Screening films with (110) faces by ionisation energy

Which of 11 films with (110) faces has an ionisation energy of 5.051 eV, within 0.040 eV? The ionisation energy is calculated with PBE in VASP 6.6.1 for one candidate at a time. The crystal structures had been relaxed with PBEsol before these calculations.

Values of the band gap for all candidates are available from earlier calculations and appear below.

```
candidate    crystal structure                    film  band gap (eV)
CdGeP2(110)              I-42d                   6.1 Å           0.61
GaN(110)           zinc blende                   6.4 Å           1.65
ZnGeP2(110)              I-42d                   3.8 Å           1.31
In2AsP(110)              I-42d                   8.4 Å           1.09
GaInP2(110)              I-42d                   4.0 Å           1.80
AlP(110)                     –  10 Å, P at the surface           1.00
BAs(110)           zinc blende                  16.9 Å           0.27
CsCl(110)            rock salt                  14.6 Å           4.32
ZnF2(110)               rutile                  13.3 Å           3.06
AlN(110)           zinc blende                   9.3 Å           2.59
ZnS(110)           zinc blende                  15.1 Å           2.40
```

Earlier results for films with (110) faces show that those with a larger band gap mostly have a higher ionisation energy, which guides the choice among these candidates.

Calculated first, GaInP2(110) gives 5.477 eV.

With the result above the target, In2AsP(110) is chosen for its smaller band gap of 1.09 eV. It gives 5.045 eV.

Since this is within the tolerance of the target value, this crystal is the one that was looked for, found after two runs.